The question here is at which pressure the mean nearest-neighbour distance of Ge (diamond) reaches 2.447 Å, to within 0.001 Å. We answer it with Tersoff calculations in LAMMPS. We can run calculations at 0, 0.5, 1 and 2 GPa and at no other settings.

A first calculation at 0 GPa yields 2.449 Å.

So far the result is too high, and we know that pressure usually brings the atoms closer together. That points to 0.5 GPa as the next setting. It gives 2.444 Å.

Between the neighbouring settings 0 GPa and 0.5 GPa the result crosses 2.447 Å, but neither run is within the tolerance, so no available setting will do. The closest result is 2.449 Å, from 0 GPa. A linear estimate places the target at about 0.20 GPa.